This section describes a search for the biaxial strain in the (001) plane that brings the volume per atom of Hf2Ti2VN5 (C2/m) to 10.54 Å³, within a tolerance of 0.02 Å³. All runs used MACE-MPA-0 in MACE. The setting can take only the values -1, 0, +1 and +2 %, and no other values were available for the calculations.

We started at 0 %, which gives 10.42 Å³. Our value is too low. We know that stretching a crystal usually gives it more volume, so the next setting to try is +2 %, and it yields 10.66 Å³.

A straight line through the last two runs reaches the target at about +1.0 %. The nearest available setting is +1 %, which gives 10.54 Å³. This value is close enough to the target of 10.54 Å³, and no further runs are needed.